Reaching a target uniaxial stress for Sr2MoO4 (I4/mmm) by adjusting the strain along [110] under uniaxial stress

Our task concerns Sr2MoO4 (I4/mmm). We look for the strain along [110] under uniaxial stress at which its uniaxial stress is -1.674 GPa, within 0.300 GPa. The calculations use PET-MAD-S 1.6 and run in UPET. Keep in mind that only a few settings are available. They are -2.4, -1.2, +1.2 and +2.4 %.

We begin at +1.2 %. The first run gives 1.642 GPa. The current value is too high. Here the physics helps, since more stretching needs more tensile stress. The next setting is therefore -2.4 %. It gives -3.508 GPa. A straight line through the two latest points crosses the target at roughly -1.1 %. So we go to -1.2 %, the nearest setting. This gives -1.638 GPa. This is within the tolerance. So the search stops here.